Here is how I looked for the strain along [001] under uniaxial stress that brings the density of states near the Fermi level of LaPdRuSn2 (I-4m2) to 0.59 states/eV per atom, within 0.01 states/eV per atom. All runs used PBEsol in VASP. Runs are possible at -1.6, -0.8, 0, +0.8 and +1.6 % and at no setting in between.

At 0 %, the first result was 0.64 states/eV per atom. Since the value was too high and a single run gives no direction, I tried +0.8 % next and got 0.61 states/eV per atom. Going by a straight line through the last two points, about +1.33 % should hit the target. The nearest setting, +1.6 %, gave 0.59 states/eV per atom. With that, the target of 0.59 states/eV per atom is met within the tolerance, and the search is done.